**Finding the isotropic strain that gives WSe2 (2H-MoS2 type) a target shortest interatomic distance**

This workflow looks for the isotropic strain that brings the shortest interatomic distance of WSe2 (2H-MoS2 type) to 2.544 Å, with a tolerance of 0.001 Å. The calculations use PBE+D3(BJ) in the unnamed plane-wave code. Runs are available only at the following settings: 0, +1.22, +1.9 and +3.31 %.

A first run is made at +3.31 %. It gives 2.559 Å. Because stretching the lattice lengthens the bonds, and the value so far is too high, the workflow moves to +1.9 %. This run gives 2.549 Å.

From the last two runs, a linear estimate puts the target at about +1.20 %. The run is made at +1.22 %, the nearest available setting, and gives 2.543 Å. With this result inside the tolerance, the workflow stops, having used three runs in total.